This search runs through 13 films that contain zinc one at a time, calculating the surface energy with SevenNet-0 in SevenNet, until one gives 1.1 J/m² within 0.1 J/m².

The table lists the mean nearest-neighbour distance of every candidate, taken from earlier calculations.

```
candidate	crystal structure	film	mean nearest-neighbour distance (Å)
ZnCdSe2(010)	Cm	4.1 Å	2.462
ZnCuSe2(11-20)	R3m	7.9 Å	2.389
Zn2CdS3(110)	Cmc2_1	5.8 Å	2.333
ZnCdO2(11-20)	R3m	8.4 Å	2.002
MgZn3O4(010)	Amm2	7.9 Å	1.941
Zn3GeO4(11-20)	R3m	5.1 Å	1.905
Mg4ZnO5(010)	Immm	8.4 Å	2.112
ZnGaAu(10-10)	P-62m	12.5 Å	2.667
Mg3ZnO4(11-20)	R-3m	7.5 Å	2.053
ZnSiO3(100)	C2/m	5.9 Å	1.810
MgZnSeS(11-20)	P3m1	6.0 Å	2.383
ZnAsS(010)	Pnma	3.7 Å	2.290
ZnO(10-10)	wurtzite	5.6 Å	1.901
```

Previous results on films that contain zinc indicate that the surface energy is mostly lower when the mean nearest-neighbour distance is larger. This trend directs the search.

1. First, Mg3ZnO4(11-20) is calculated. Result: 2.0 J/m².
2. This is too high, so the next candidate has a larger mean nearest-neighbour distance: ZnCdSe2(010), with 2.462 Å. It gives 0.2 J/m².
3. Linear estimate from the last two results: a mean nearest-neighbour distance of about 2.258 Å. The closest remaining candidate is ZnAsS(010), at 2.290 Å. Result: 0.3 J/m².
4. Since the value is below the target, the search moves to a smaller mean nearest-neighbour distance. Mg4ZnO5(010), at 2.112 Å, yields 0.8 J/m².

The search ended without a match. From the results so far and the search rule, the wanted crystal should have a mean nearest-neighbour distance between 2.053 Å and 2.112 Å. No untried candidate lies in that range. Closest result: Mg4ZnO5(010), with 0.8 J/m².